# Searching crystals that contain magnesium for a chosen longitudinal speed of sound

Target: a longitudinal speed of sound of 4.8 km/s, within 0.2 km/s. The candidates are 10 crystals that contain magnesium. We run SevenNet-l3i5 calculations in SevenNet 0.13.0, one crystal after another.

We list the mean atomic mass of each candidate, which is already known.

| candidate | mean atomic mass (u) |
|---|---|
| MgZnCdS3 (P3m1) | 49.7 |
| Mg2Bi (I4/mmm) | 85.9 |
| MgIn2GeO6 (R3) | 42.3 |
| Mg2ZnCdO4 (P4/mmm) | 36.3 |
| MgAl2Se4 (spinel) | 56.3 |
| Mg5Zn2O7 (R-3m) | 26.0 |
| Mg3AlInO6 (R3m) | 28.2 |
| Mg4VO5 (I4/m) | 22.8 |
| MgAu (CsCl type) | 110.6 |
| KMgF3 (cubic perovskite) | 24.1 |

Earlier results for crystals that contain magnesium show a trend. Those with a higher mean atomic mass mostly have a lower longitudinal speed of sound. We use this to guide the choice. We start with MgAu. The result is 3.1 km/s. Since the value is too low, we look for a lower mean atomic mass. Mg2Bi has 85.9 u. It gives 3.1 km/s. Too low. We move to a lower mean atomic mass and try MgAl2Se4 (56.3 u). The result is 4.9 km/s. This is the crystal the search was after. It took three runs to find it.